To locate the pressure giving a minimum direct gap of 1.677 eV (within 0.008 eV) for ScAl2InN4 (P3m1), a series of PBE calculations was run in GPAW 26.7.0. The grid of settings comprised 0, 3, 6 and 9 GPa only.

The first run, at 0 GPa, gave 1.616 eV. Since the result from the extreme setting used first was too low, all remaining candidates lay on one side of it. The run with 3 GPa followed and yielded 1.660 eV. Since the previous step was in the correct direction but too small, a run at 6 GPa, further along, was carried out. It yielded 1.699 eV. No setting met the tolerance. The target of 1.677 eV lay between the results for 3 GPa and 6 GPa, which are neighbouring settings, but neither result was close enough. The closer one was 3 GPa, with 1.660 eV. Linear interpolation between the two results placed the target at about 4.3 GPa.